For AlN (wurtzite), the thickness of a film with (10-10) faces is sought at which the mean nearest-neighbour distance equals 1.848 Å to within 0.002 Å. The calculations employ PET-OMat-S and were run in UPET 0.3.1. It should be noted that results can be obtained only at 8.1, 10.8, 13.5 and 16.2 Å.

The initial run was made at 8.1 Å and produced 1.831 Å. The starting setting was the most extreme one available. Its value fell short of the target. Settings on the far side do not exist, so the search moved the other way. With 10.8 Å, the value is 1.849 Å. The search is therefore complete, having required two runs in total.